Which of the crystals of two elements comes closest to the wanted density

Which of 14 crystals of two elements has a density of 7.23 g/cm³, within 0.20 g/cm³? The density is calculated with rVV10 in Quantum ESPRESSO, one candidate at a time.

Known values of mean atomic mass for the candidates are listed below.

```
candidate,mean atomic mass (u)
AsP3 (Cm),42
GeS (rock salt),52
Ti2Cd (I4/mmm),69
SiGe3 (P3m1),61
PbS (rock salt),120
SiGe (R3m),50
SnO (Pmn2_1),67
GaP (R-3m),50
AlCu (R-3m),45
MoTe2 (P6_3mc),117
ZrO2 (P4_2/nmc),41
Bi3As (Cm),175
Bi4Te3 (R-3m),174
PbTe (rock salt),167
```

Earlier results for crystals of two elements show that those with a higher mean atomic mass mostly have a higher density. This guides the choice. The calculation for Bi4Te3, the first candidate, yields 7.96 g/cm³. Since the value is too high, the search moves to a lower mean atomic mass. PbTe, with 167 u, gives 7.87 g/cm³. A value above the target calls for a lower mean atomic mass. The choice is PbS, whose mean atomic mass is 120 u, and its result is 7.34 g/cm³. This crystal is the one sought, and the search ends.